The task is to set the pressure so that the volume per atom of La (hcp) is 32.7 Å³, give or take 0.4 Å³. We use PBE calculations in GPAW. The runs are limited to 0, 2, 4 and 8 GPa.

The first result, at 0 GPa, is 37.8 Å³. The result was too high, so the setting had to change. From physics, pressure lowers the volume per atom. This points to 2 GPa, which gave 35.2 Å³. The last two runs give a linear estimate of about 3.9 GPa. The nearest available setting is 4 GPa. It gives 33.0 Å³. This is within the tolerance of the target, so the search ends.